Task: find the biaxial strain in the (0001) plane at which the effective electron mass of Al3Ga5Se8 (P3m1) reaches 0.507 mₑ, within 0.004 mₑ. Calculations with PBE+D3(BJ) in the unnamed plane-wave code. Runs are available only at -2, -1, 0, +1 and +2 %.

At +1 %: 0.483 mₑ. Too low. One run does not show the direction, so a second run at +2 %: 0.125 mₑ. Wrong direction. Next at 0 %, on the other side: 0.498 mₑ.

The last step helped but did not reach the target, so -2 % is next. It gives 0.521 mₑ. Estimate by straight line: -0.8 %. Next run at -1 %: 0.507 mₑ. That meets the tolerance. No further runs needed.